# Dependence of the volume per atom of Mo6PbS8 (R-3) on the biaxial strain in the (0001) plane

Calculations with PET-OMat-S, performed in UPET, are used to find the biaxial strain in the (0001) plane at which Mo6PbS8 (R-3) has a volume per atom of 18.9 Å³, allowing a deviation of 0.1 Å³. Calculations are available only at the settings -1.2, 0, +1.2 and +2.4 %.

The search begins at 0 %, where the result is 19.3 Å³.

At this stage the value was too high. It is known that stretching a crystal usually gives it more volume. The search therefore turned to -1.2 %, and the result was 18.9 Å³.

This is close enough to the target of 18.9 Å³, and the search stops.